### Searching crystals of the Cu3Au type for a target bulk modulus

Which of 13 crystals of the Cu3Au type has a bulk modulus of 79 GPa, within 7 GPa? We calculate the bulk modulus for one candidate at a time, with optB88-vdW in SIESTA. Earlier work gives us the mean nearest-neighbour distance for all candidates. The table collects them.

| candidate | mean nearest-neighbour distance (Å) |
|---|---|
| Al3Co | 2.692 |
| CoPt3 | 2.752 |
| Pt3Sn | 2.885 |
| AlCo3 | 2.528 |
| Ag3Bi | 3.107 |
| TiZn3 | 2.758 |
| Al3Rh | 2.758 |
| CoAg3 | 2.847 |
| YPb3 | 3.471 |
| SrPb3 | 3.579 |
| Pt3Pb | 2.935 |
| TiPt3 | 2.795 |
| TiPd3 | 2.773 |

The choice follows a trend from earlier results for crystals of the Cu3Au type: a larger mean nearest-neighbour distance mostly comes with a lower bulk modulus.

The first candidate is Al3Co. Its bulk modulus comes out as 126 GPa.

The result lies above the target. The next candidate needs a larger mean nearest-neighbour distance. We take Pt3Sn (2.885 Å) and get 199 GPa.

The result for Pt3Sn moves away from the target. This goes against the rule of thumb. So the mean nearest-neighbour distance is not all that counts. The search goes on. We need a lower value, so we move to a larger mean nearest-neighbour distance. YPb3 has 3.471 Å and gives 49 GPa.

This is too low. So we pick a crystal with a smaller mean nearest-neighbour distance: Ag3Bi, with 3.107 Å. It gives 76 GPa.

This is the crystal we are looking for, so the search ends.